We now ask which of 11 crystals of the CdI2 type that contain hydrogen has a volume per atom of 11.3 Å³, within 0.5 Å³, calculating the volume per atom for one candidate at a time with PBE in VASP. To steer the search we use the mean atomic mass, which is already known for every candidate, as shown in the table below.

```
candidate  mean atomic mass (u)
CuH2                       21.9
BaH2                       46.4
PbH2                       69.7
Be2H                        6.3
Pb2H                      138.5
Dy2H                      108.7
PtH2                       65.7
InH2                       38.9
Hf2H                      119.3
SnH2                       40.2
TiH2                       16.6
```

Since earlier results for crystals of the CdI2 type that contain hydrogen mostly pair a higher mean atomic mass with a larger volume per atom, we can use the mean atomic mass to steer the search among these candidates.

Our first choice is PbH2, for which we obtain 14.8 Å³. Since the result is too high, BaH2 comes next. Its mean atomic mass of 46.4 u is lower. The calculation gives 25.5 Å³. The rule of thumb fails for BaH2, whose result lies further from the target, and this reminds us that the mean atomic mass is not the only influence. We carry on with the search. As the last result is too high, we pick Be2H, whose mean atomic mass of 6.3 u is lower, and find 6.7 Å³. A straight line through the last two results puts the target at a mean atomic mass of about 16.1 u. Of the crystals left, TiH2 comes nearest, with 16.6 u, and it gives 11.1 Å³. That falls within the tolerance, so the search ends here with this crystal after four runs.